Calculations with WC in ABINIT were used to determine the biaxial strain in the (100) plane for which SiGeO4 (Cmmm) reaches a band gap of 2.906 eV, within 0.030 eV. All structures were relaxed with PBE before these calculations. Calculations are available only at -1, -0.5, 0, +0.5 and +1 %, so the answer is limited to these settings.

The first run, at 0 %, gives 2.621 eV. Since the value is too low and one run cannot tell which way to go, we checked +1 % as well and found 2.353 eV. By a linear estimate from the last two results the target lies near -1.06 %, so the next run was at -1 %, the closest available, giving 2.888 eV. At -1 % we obtain 2.888 eV, close enough to 2.906 eV, and the search is complete after three runs.